For Ga3InO6 (R3), the volume per atom depends on share of Ga replaced by Sc. Which value gives 10.8 Å³, within 0.1 Å³? MACE-MPA-0 calculations in MACE decide. For this search, the available settings are 0, 33.3, 66.7 and 100 %. Values in between cannot be calculated.

First try: 66.7 %. This gives 11.8 Å³.

The result is too high. One run says nothing about direction. So 33.3 % is tried. The result is 11.3 Å³.

Closer, but not there. A run further on, at 0 %, gives 10.7 Å³.

It meets the tolerance. In total the search took three runs.